Control of the volume per atom of CoNiRuSi6 (Imm2) by pressure

The aim was to find the pressure that brings the volume per atom of CoNiRuSi6 (Imm2) to 13.5 Å³, within 0.1 Å³. The calculations used PET-OMat-S in UPET 0.3.1. The accessible settings are restricted to 0, 4, 8 and 16 GPa.

A first calculation at 8 GPa yielded 13.2 Å³. So far the result is too low. It is known that pressure lowers the volume per atom. The search therefore moves to 4 GPa. There the value is 13.5 Å³. This meets the tolerance. In total, the search required two runs.